**Setting biaxial strain in the (0001) plane so that SrPtTeO6 (P312) has the wanted birefringence**

Which biaxial strain in the (0001) plane gives SrPtTeO6 (P312) a birefringence of -0.392, within 0.004? Each run is an r2SCAN+D3(BJ) calculation in the unnamed code. Runs are limited to -4.5, -3, -1.5 and 0 %.

Run 1 at -4.5 % yields -0.300. First run at an extreme setting: the value is too high. All remaining settings lie on one side of it. Next is -1.5 %, with a result of -0.357. A straight line through the last two runs reaches the target at about +0.3 %. Nearest available setting: 0 %, giving -0.389. This meets the target within the tolerance, and no further runs are needed.